# Finding a crystal with a wanted formation energy among crystals that contain mercury

This search goes through 9 crystals that contain mercury to find one with a formation energy of −0.5160 eV/atom, within 0.0200 eV/atom. The formation energy is calculated with PBEsol in SIESTA, one candidate at a time. Before starting, here is the mean atomic mass of each candidate, which is already known.

```
candidate	mean atomic mass (u)
AlInHgTe4 (I-4)	121.8
HgPb (WC type)	203.9
Cd2HgS3 (P3m1)	86.9
Zn2Hg2Te2SeS (P3m1)	112.3
GaInHgTe4 (I-4)	127.9
MgZnHg2Te4 (Pmm2)	125.2
MgHgSb (half-Heusler)	115.6
Mg2CuHg3O6 (C2/m)	67.5
LiGaHg2Te4 (I-4)	123.5
```

Earlier results for crystals that contain mercury show that those with a higher mean atomic mass mostly have a higher formation energy. We can use this to guide the choice.

To start, we calculate MgHgSb and obtain −0.0817 eV/atom.

That is too high, so next is a crystal with a lower mean atomic mass: Mg2CuHg3O6, at 67.5 u. It gives −1.1698 eV/atom.

Next, we draw a straight line through the last two results. It meets the target near a mean atomic mass of 96.4 u, so we take Cd2HgS3, the closest remaining candidate at 86.9 u, and get −0.5205 eV/atom.

This crystal matches the target, which ends the search after three runs.